Here we search for the share of S replaced by Te that gives AgCSN (R3m) a lattice parameter b of 4.3300 Å, to within 0.0200 Å. The calculations are done with HSE06, using the unnamed plane-wave code. We cannot choose any setting we like here. The only ones we can run are 0, 33.3, 66.7 and 100 %.

To start, we run the calculation at 33.3 %. It gives 4.5049 Å. So far the value is too high. To learn which way to move, we need a second point, and we take it at 100 %. The result is 4.7872 Å. The result moved away from the target, so we reverse the direction and run at 0 %. It gives 4.3415 Å. We have reached 4.3300 Å within the tolerance, and the search ends here.

It helps to see all the runs side by side, so they are summarized below in the order in which they were done.

```
share replaced (%)   b (Å)
33.3                4.5049
100                 4.7872
0                   4.3415
```